### A survey of crystals of space group Cmmm for a prescribed Debye temperature

Which of 9 crystals of space group Cmmm has a Debye temperature of 332.98 K, to within 10.00 K? To answer this, the Debye temperature is calculated with SevenNet-l3i5 in SevenNet 0.13.0 for one candidate at a time.

For each candidate, the mean nearest-neighbour distance has been determined in earlier calculations. These values are collected below.

| candidate | mean nearest-neighbour distance (Å) |
|---|---|
| YNiRh4 | 2.627 |
| TaNb | 2.872 |
| Mn2InB2 | 2.100 |
| Ba3Ru2SnO9 | 2.211 |
| ZrHfN | 2.249 |
| TaW | 2.790 |
| ZrTa2NbN4 | 2.227 |
| HfGeO4 | 1.956 |
| Zr2NbSiO8 | 1.920 |

Earlier results for crystals of space group Cmmm show that those with a larger mean nearest-neighbour distance mostly have a lower Debye temperature, and this guides the choice of candidates. Zr2NbSiO8 is calculated first and gives 630.03 K. This result is too high, so a crystal with a larger mean nearest-neighbour distance is taken next: YNiRh4, with a mean nearest-neighbour distance of 2.627 Å. It gives 338.70 K. With this value, the crystal meets the target of 332.98 K and the search is complete after two runs.